Matching a required minimum optical phonon frequency among crystals of space group Pmn2_1

Task: find which of 12 crystals of space group Pmn2_1 has a minimum optical phonon frequency of 31.16 cm⁻¹, within 3.00 cm⁻¹. Minimum optical phonon frequency is calculated one candidate at a time with PBE in GPAW 26.7.0. Earlier calculations give the mean nearest-neighbour distance for each candidate:

| candidate | mean nearest-neighbour distance (Å) |
|---|---|
| NiRuGe2 | 2.4239 |
| HfNF | 2.1216 |
| ZrGeO4 | 1.9632 |
| Rh2SiGe | 2.4635 |
| In2TeS | 2.6394 |
| In2SeS | 2.5845 |
| RuAsP | 2.3622 |
| MgZnO2 | 1.9905 |
| Si3Ge | 2.3812 |
| Si3Sn | 2.4197 |
| Al2SeS | 2.3570 |
| MnCdTe2 | 2.7624 |

Among crystals of space group Pmn2_1, a larger mean nearest-neighbour distance has mostly gone with a lower minimum optical phonon frequency in earlier results. The search uses this to choose candidates.

Si3Sn is calculated first and gives 52.90 cm⁻¹. The value is too high. In2SeS, whose mean nearest-neighbour distance is larger at 2.5845 Å, gives 36.19 cm⁻¹. A straight line through the last two results puts the target at a mean nearest-neighbour distance of about 2.6341 Å. Closest among those left is In2TeS (2.6394 Å), which gives 32.27 cm⁻¹. With this result inside the tolerance, this crystal is the answer. The search ends.